Picking out a crystal of wanted volume per atom from crystals of two elements

Target: a volume per atom of 17.3 Å³, within 0.6 Å³, from a pool of 9 crystals of two elements. Each run covers one candidate, using MACE-MPA-0 in MACE 0.3.16.

The table below lists the mean atomic mass of each candidate, which is already known.

| candidate | mean atomic mass (u) |
|---|---|
| ZnIn5 (R32) | 107 |
| MoC2 (I4/mmm) | 40 |
| HgSe2 (Pa-3) | 120 |
| Nb2Al (P6_3/mmc) | 71 |
| CuPt (R-3m) | 129 |
| Al4Ni3 (Cm) | 41 |
| Ti6C5 (C2/m) | 32 |
| WO3 (Pbcn) | 58 |
| Ga4Co (Im-3m) | 68 |

For crystals of two elements, earlier results mostly pair a higher mean atomic mass with a larger volume per atom. Candidates are picked with this in mind.

The first candidate is MoC2, with a volume per atom of 9.2 Å³.

Too low. Moving to a higher mean atomic mass, we try ZnIn5 (107 u) and get 25.5 Å³.

A linear estimate based on the last two results gives a mean atomic mass of about 73 u. Of the remaining crystals, Nb2Al is closest at 71 u, and its result is 17.1 Å³.

This crystal is the one sought, so the search ends after three runs.